Which of 8 crystals of space group Fm-3m that contain molybdenum has a Debye temperature of 396 K, within 2 K? We calculate the Debye temperature for one candidate at a time, with EAM in LAMMPS.

The table below shows the volume per atom for each candidate, taken from earlier calculations.

```
candidate,volume per atom (Å³)
Ta3Mo,17.280
NiMo3,14.871
Ti3Mo,17.176
WMo3,15.758
TaMo3,16.093
AgMo3,16.359
FeMo3,14.666
W3Mo,15.895
```

The choice follows a trend from earlier results for crystals of space group Fm-3m that contain molybdenum: a larger volume per atom mostly comes with a lower Debye temperature. First we calculate Ta3Mo. We get 289 K. The result lies below the target. The next candidate needs a smaller volume per atom. We take NiMo3 (14.871 Å³) and get 427 K. The result lies above the target. The next candidate needs a larger volume per atom. We take WMo3 (15.758 Å³) and get 432 K. Against expectation, WMo3 takes us further from the target. Other factors besides the volume per atom matter. We keep searching. We need a lower value, so we move to a larger volume per atom. TaMo3 has 16.093 Å³ and gives 395 K. That matches the target of 396 K, and we stop here after four runs.